## Adjustment of the density of FeNiPdPt (Pmm2) by variation of the biaxial strain in the (001) plane

For FeNiPdPt (Pmm2), the biaxial strain in the (001) plane is to be found at which the density comes to 12.59 g/cm³, with a tolerance of 0.02 g/cm³. The runs are done with PBE in VASP 6.6.1. No settings other than 0, +1.2, +2.4 and +3.6 % are accessible for the runs.

First, 0 % is tried. This gives 12.66 g/cm³. Because stretching a crystal usually lowers its density, a value that is too high indicates on which side the next setting should lie. The setting +1.2 % was taken and yielded 12.55 g/cm³. The search ends without a setting inside the tolerance. Of the two neighbouring settings 0 % and +1.2 %, whose results enclose the target of 12.59 g/cm³, the closer one is +1.2 %, at 12.55 g/cm³. Linear interpolation between them places 12.59 g/cm³ at about +0.8 %.